# Selecting from crystals that contain lead by effective hole mass

Among 10 crystals that contain lead, we looked for an effective hole mass of 0.602 mₑ, within 0.020 mₑ. The effective hole mass was computed with PBEsol in VASP 6.6.1 for one candidate at a time. The table below lists the band gap of each candidate from earlier calculations.

```json
[
  {"candidate": "Cs2CdPbBr6", "structure": "Fm-3m", "band gap (eV)": 1.7},
  {"candidate": "GePb2Te3", "structure": "P3m1", "band gap (eV)": 0.4},
  {"candidate": "Hf2Pb3O7", "structure": "I4/mmm", "band gap (eV)": 2.0},
  {"candidate": "ThPbI2Br4", "structure": "Cc", "band gap (eV)": 2.7},
  {"candidate": "CaZrTiPbO6", "structure": "P4mm", "band gap (eV)": 2.0},
  {"candidate": "CaHf2PbO6", "structure": "Amm2", "band gap (eV)": 3.2},
  {"candidate": "HfTiPb2O6", "structure": "P4/m", "band gap (eV)": 2.1},
  {"candidate": "Zn3PbS4", "structure": "P3m1", "band gap (eV)": 0.7},
  {"candidate": "BaZrSnPbO6", "structure": "Pmm2", "band gap (eV)": 3.1},
  {"candidate": "Ta2Pb3O8", "structure": "C2", "band gap (eV)": 2.9}
]
```

Among crystals that contain lead, a larger band gap mostly goes with a larger effective hole mass, according to earlier results. This trend guided the search.

The first candidate is BaZrSnPbO6. Its effective hole mass is 0.701 mₑ. The value is too high. The next candidate, Ta2Pb3O8, has a smaller band gap of 2.9 eV and gives 1.259 mₑ. For Ta2Pb3O8, the value went the wrong way. The band gap alone does not decide the result. To lower the result, we chose Zn3PbS4, whose band gap is smaller (0.7 eV). This gives 0.590 mₑ. Zn3PbS4 meets the target with 0.590 mₑ, after three runs.